## Screening crystals that contain zirconium for a target formation energy

Among 12 crystals that contain zirconium, we seek one with a formation energy of −3.046 eV/atom ± 0.090 eV/atom, computing candidates in turn with rVV10 using VASP 6.6.1. Earlier calculations give the mean nearest-neighbour distance of each candidate:

```
candidate,structure,mean nearest-neighbour distance (Å)
ZrSnTe2S2,P-6m2,2.84
ZrSi3Ge2C2,P3m1,2.14
ZrHfN2F2,P-4m2,2.25
ZrMoSe4,P-6m2,2.66
ZrGeN2,R-3m,2.32
ZrHfN2,R3m,2.13
Zr2SiGeO8,I-4m2,1.78
ZrMoS4,P-6m2,2.52
ZrMo3Te8,Pm,2.81
ZrSn3S8,P-3m1,2.61
ZrPdS4,P2/m,2.49
Zr2CS2,I4/mmm,2.42
```

The choice is guided by earlier results for crystals that contain zirconium: those with a larger mean nearest-neighbour distance mostly have a higher formation energy. ZrSi3Ge2C2 is tried first, with a formation energy of 0.166 eV/atom. The value is too high. Zr2SiGeO8, with a smaller mean nearest-neighbour distance (1.78 Å), gives −3.017 eV/atom. This crystal meets the target of −3.046 eV/atom, ending the search after two runs.